We look for the strain along [001] under uniaxial stress that brings the volume per atom of Si2GeO6 (C2) to 13.576 Å³ within 0.010 Å³, using PBE in VASP. Runs are possible at -1.5, -0.75, 0, +0.75 and +1.5 %, and at no other setting.

We begin with 0 %. The result is 13.653 Å³. The current result is too high. We use the fact that stretching a crystal usually gives it more volume and choose −0.75 % as the next setting. This run gives 13.596 Å³. The value approaches the target without reaching it, so we run at −1.5 %. The result is 13.539 Å³. No available setting meets the tolerance. The neighbours −1.5 % and −0.75 % bracket the target 13.576 Å³, and −0.75 % comes closest with 13.596 Å³. Linear interpolation between them puts the target at about −1.01 %.